We look for the pressure that brings the lattice parameter a of Al8Sb4AsP3 (R3m) to 8.01 Å, to within 0.01 Å, with CHGNet 0.3.0 calculations run in the chgnet package. The available settings are 0, 1.5, 3 and 4.5 GPa, and no others.

The run at 0 GPa comes first and returns 8.15 Å.

So far the result is too high, and pressure usually shortens the lattice parameters. The search therefore moves to 3 GPa and obtains 8.01 Å. The result is close enough to 8.01 Å, and the search ends here.